### Which of the films that contain silicon meets a set ionisation energy

We search 10 films that contain silicon for one with an ionisation energy of 5.74 eV, within 0.20 eV, computing candidates one by one with HSE06@PBE in GPAW. Before these calculations, the crystal structures were relaxed with r2SCAN. Earlier calculations give the band gap of each candidate, listed below.

```
candidate,crystal structure,film,band gap (eV)
Ge2SiN4(010),P2_1/m,4.5 Å,1.7
BeSiAs2(110),I-42d,3.8 Å,2.0
SiC(110),zinc blende,"6.2 Å, H-capped",3.5
Li2SiO3(110),Cmc2_1,9.2 Å,6.2
SiGe5(100),I-4m2,"8.0 Å, H-capped",1.8
K2SiF6(110),Fm-3m,8.6 Å,8.9
GeSiC2(100),P-4m2,"11.0 Å, H-capped",2.8
SiO2(001),C2/c,13.7 Å,4.0
Rb2SiF6(110),Fm-3m,8.9 Å,8.6
SiGeO4(010),Pc,21.2 Å,4.9
```

Among films that contain silicon, a larger band gap has mostly gone with a higher ionisation energy in earlier results, and the search uses this as a guide.

First up is Rb2SiF6(110): 9.86 eV.

Too high. Moving to a smaller band gap, we try GeSiC2(100) (2.8 eV) and get 5.24 eV.

A straight line through the last two results puts the target at a band gap of about 3.4 eV. Of the candidates left, SiC(110) comes nearest with 3.5 eV, and it gives 5.77 eV.

This crystal is the one sought, so the search ends after three runs.